# Screening of crystals that contain copper for a chosen value of the longitudinal speed of sound

I ask which of 11 crystals that contain copper has a longitudinal speed of sound of 5.5 km/s, within 0.1 km/s, and calculate the longitudinal speed of sound one candidate at a time with PET-OMat-S in UPET 0.3.1.

Each candidate's mean atomic mass is known in advance, as listed in the following table.

```
candidate           mean atomic mass (u)
InCuSn (P3m1)                       99.0
CoCu3 (Pmm2)                        62.4
Al5NiCuRu3 (Pm)                     56.0
CdCuGe2P4 (I-4)                     55.6
Cu3AgPt (Cm)                        98.7
NiCu9Pt2 (Cmmm)                     85.1
Co3Cu2AgSn2 (Pmm2)                  81.1
InCuSe2 (I-42d)                     84.1
Ti2CuRh (P4mm)                      65.5
AlCu2W (P4/mmm)                     84.5
Al2CoCu (Pmc2_1)                    44.1
```

I guide the selection by a trend seen in earlier results for crystals that contain copper: a higher mean atomic mass mostly comes with a lower longitudinal speed of sound.

1. A first calculation for Al5NiCuRu3 yields 6.5 km/s.
2. Too high. A crystal with a higher mean atomic mass comes next, namely Co3Cu2AgSn2 at 81.1 u, which gives 4.3 km/s.
3. The last two results, joined by a straight line, place the target at a mean atomic mass of roughly 67.4 u. I take Ti2CuRh, whose mean atomic mass of 65.5 u is closest, and obtain 5.5 km/s.

The value agrees with 5.5 km/s within the tolerance, so this crystal is the answer to the search.